### Setting the electron affinity of As2Se3 (C2/m) by varying the number of layers

For As2Se3 (C2/m), we look for the number of layers that brings the electron affinity to 4.459 eV, within 0.005 eV. The runs are done with PBE+D3(BJ) in GPAW 26.7.0. Runs can only be done at 1, 2, 3 and 4 layers. Nothing in between is available.

The first run, at 1 layer, gives 4.370 eV. Run 1 was at an end of the available range. The value was too low. The search continues on the one remaining side. Setting 2 layers gives 4.410 eV.

The target is still ahead in the same direction. At 3 layers, the result is 4.447 eV. Not far enough yet, so the search moves on to 4 layers, which gives 4.462 eV. The target of 4.459 eV is met within the tolerance, and the search finishes after four runs.

The following table summarizes every run so far, in chronological order.

```
layers  electron affinity (eV)
1                        4.370
2                        4.410
3                        4.447
4                        4.462
```